**Search among crystals of two elements for a chosen mean nearest-neighbour distance**

Which of 12 crystals of two elements has a mean nearest-neighbour distance of 2.65 Å, within 0.03 Å? The mean nearest-neighbour distance is calculated for one candidate at a time with SG4 in VASP 6.6.1.

The mean atomic mass is available for all candidates before the search. The list follows.

| candidate | mean atomic mass (u) |
|---|---|
| SiGe (Iba2) | 50 |
| SnO2 (rutile) | 50 |
| ZnTe (zinc blende) | 96 |
| Be2C (antifluorite) | 10 |
| As4Te3 (C2/m) | 97 |
| AlPd (CsCl type) | 67 |
| AuSn (rock salt) | 158 |
| GaAs (zinc blende) | 72 |
| Al7Ru (Cmmm) | 36 |
| InSe (rock salt) | 97 |
| AlAs (wurtzite) | 51 |
| AlAu (P4/nmm) | 112 |

Earlier results for crystals of two elements show that a higher mean atomic mass mostly goes with a larger mean nearest-neighbour distance. This guides the choice of candidates.

The search starts with Be2C. The result is 1.87 Å.

This is too low. A crystal with a higher mean atomic mass is next: As4Te3, with 97 u. It gives 2.76 Å.

By a straight line through the last two results, the target lies at a mean atomic mass of about 86 u. Among those not yet calculated, ZnTe is closest, with 96 u. Its result is 2.63 Å.

This crystal is the one sought. The search ends.